Locating a required minimum direct gap among crystals that contain aluminium

Find, among 12 crystals that contain aluminium, one with a minimum direct gap of 2.0 eV within 0.2 eV. Each candidate is calculated in turn with G0W0@PBE in VASP. Structures: relaxed with PBE before the calculations reported here. For each candidate, the mean atomic mass is given:

| candidate | structure | mean atomic mass (u) |
|---|---|---|
| SrHfAl2O6 | Imm2 | 41.61 |
| Sc3AlN4 | Cmmm | 27.23 |
| ScAlN2 | P3m1 | 24.99 |
| Sr2AlSbO6 | Fm-3m | 42.00 |
| Al3GaO6 | R3 | 24.67 |
| AlCl3 | R-3c | 33.33 |
| La3AlO6 | Amm2 | 53.97 |
| Al3GaO6 | R-3 | 24.67 |
| AlGaN2O8 | C2 | 21.06 |
| Ti2AlPt2P | R3m | 90.64 |
| Sr2TaAlO6 | Fm-3m | 47.92 |
| Al3InAs4 | P-43m | 61.93 |

Use the trend found earlier for crystals that contain aluminium: a higher mean atomic mass mostly means a smaller minimum direct gap.

Calculating AlCl3 first yields a minimum direct gap of 5.4 eV. The result is above the target, so we move to a higher mean atomic mass and take Al3InAs4, at 61.93 u. Result: 1.9 eV. Its value matches 2.0 eV within the tolerance, so this is the crystal looked for.